Which pressure brings the density of AlGaIn2O6 (R3) to 6.480 g/cm³, within 0.020 g/cm³, was established by successive MACE-MPA-0 calculations with MACE 0.3.16. Only the settings 0, 3, 6, 9 and 12 GPa can be examined, as the runs are restricted to these values.

Starting at 0 GPa, the calculation gives 6.379 g/cm³. Because pressure raises the density, a result that is too low points to the side of the range where 3 GPa lies, and the run at that setting gave 6.492 g/cm³. That result falls within the tolerance, which brought the search to an end.